### Zn3HgTeS3 (Cm) with the strain along [001] under uniaxial stress varied to match a required transverse strain

For Zn3HgTeS3 (Cm), the question was which strain along [001] under uniaxial stress would bring the transverse strain to −0.188 %, within 0.040 %. Runs with r2SCAN in the unnamed plane-wave code were made to settle it. The available settings were -1.5, -0.75, +0.75 and +1.5 %, and no calculations were made between or beyond them.

Starting at −1.5 %, we found 0.441 %. Given a value that was too high, and given that a crystal that is stretched in one direction usually shrinks across it, the search moved to −0.75 %. The calculation returned 0.223 %. From the last two runs, a linear estimate put the target at about +0.66 %. The nearest setting we could use was +0.75 %. It gave −0.204 %. This fell within the tolerance, so the search was complete after three runs.